Question: which of 12 boron-doped crystals reaches a change in volume per atom of -1.2 %, within 0.2 %? Candidates are taken one by one and calculated with PBEsol in VASP 6.6.1.

For each candidate, the distance to the site's neighbours is already available from earlier work. The table lists them.

| candidate | crystal structure | defect | mean distance to neighbours (Å) |
|---|---|---|---|
| HfNb2CN2 | P-3m1 | B-doped, cell of 24 atoms | 2.22 |
| GeNi2O4 | spinel | B-doped, cell of 28 atoms | 1.54 |
| Si5Ge3 | R3m | B-doped, cell of 32 atoms | 2.10 |
| Si3Ge3N8 | R-3m | B-doped, cell of 28 atoms | 1.92 |
| Mg2TiSiO6 | R3 | B-doped, cell of 40 atoms | 2.13 |
| Cu2HgSiTe4 | I-42m | B-doped, cell of 32 atoms | 2.30 |
| Ti2Pt2SiGe | R3m | B-doped, cell of 24 atoms | 2.49 |
| Mg2SiGeN4 | P2_1 | B-doped, cell of 32 atoms | 1.61 |
| ZnSnO3 | R-3 | B-doped, cell of 40 atoms | 2.20 |
| MgZn2CdO4 | Pm | B-doped, cell of 32 atoms | 1.53 |
| Si5SnC6 | Cm | B-doped, cell of 36 atoms | 1.78 |
| Si4Ge5Sn | Cm | B-doped, cell of 30 atoms | 2.12 |

To choose among the candidates, we use what earlier results show for boron-doped crystals: a larger distance to the site's neighbours mostly comes with a larger change in volume per atom.

For B-doped Si3Ge3N8, the first candidate, the result is -2.3 %. The result is too low. We move to a crystal with a larger distance to the site's neighbours, B-doped Si5Ge3 (2.10 Å), which gives -2.9 %. For B-doped Si5Ge3 the value went the wrong way. This shows that distance to the site's neighbours is only a rough guide, and the search continues. Since the value lies below the target, we take B-doped Cu2HgSiTe4, whose distance to the site's neighbours is larger at 2.30 Å. Its result is -2.6 %. Below the target. Next is B-doped Ti2Pt2SiGe, with a distance to the site's neighbours of 2.49 Å, which is larger. The calculation gives -1.3 %. This crystal is the one that was looked for, so the search stops here.